We search 16 crystals that contain lead for an effective electron mass of 0.55 mₑ, within 0.03 mₑ. Each candidate is calculated in turn with r2SCAN in the unnamed code. All structures had first been relaxed using PBE.

Earlier calculations give the band gap for each candidate. These values are listed below.

| candidate | band gap (eV) |
|---|---|
| SrPbBi4O8 (Amm2) | 1.27 |
| Si2PbN4 (Cc) | 1.03 |
| NaLaTi4Pb2O12 (P-42m) | 2.07 |
| SrY4PbO8 (Amm2) | 3.40 |
| Si4PbC5 (R3m) | 0.70 |
| Pb2BrClF2 (P4mm) | 3.46 |
| Hg5PbS6 (Pm) | 0.47 |
| YTaPb2O6 (Amm2) | 3.23 |
| PbTiO3 (I4/m) | 2.75 |
| Ba4ZrHfPb2O12 (P4/mmm) | 0.63 |
| ZrTi2Pb3O9 (P4mm) | 2.20 |
| SnPb6Se7 (I4/mmm) | 0.39 |
| TiSnPb2O6 (P4mm) | 2.51 |
| SrSc4PbO8 (Amm2) | 2.84 |
| Sr2ZrPbO6 (P4/mmm) | 0.94 |
| SrAg4PbO4 (C2) | 2.12 |

The choice is guided by earlier results for crystals that contain lead. In these, the effective electron mass is mostly larger where the band gap is larger.

Sr2ZrPbO6 is calculated first. The effective electron mass is 0.23 mₑ. Too low. Next is NaLaTi4Pb2O12, whose band gap is larger at 2.07 eV. The result is 0.72 mₑ. To bring the value down, a crystal with a smaller band gap is chosen. This is SrPbBi4O8 (1.27 eV), which gives 0.55 mₑ. This crystal is the one that was looked for.